**Dependence of the volume per atom of AlAs (wurtzite) on strain along [1-100] under uniaxial stress**

For AlAs (wurtzite), the strain along [1-100] under uniaxial stress yielding a volume per atom of 22.396 Å³ to within 0.010 Å³ is sought. LDA calculations with VASP are used for this purpose. No settings other than -0.75, 0, +0.75 and +1.5 % were available for the calculations.

An initial run at +1.5 % yields 22.641 Å³. The value obtained so far was too high. Since stretching a crystal usually gives it more volume, the search was moved to +0.75 %, where 22.558 Å³ was obtained. From a straight line through the two most recent results, the target is expected at about -0.71 %. At -0.75 %, the nearest available setting, 22.393 Å³ is obtained. This result is within the tolerance, so the search was concluded.

Every run is reported in the table below in the order in which it was made.

```
strain (%)  volume per atom (Å³)
1.5                       22.641
0.75                      22.558
-0.75                     22.393
```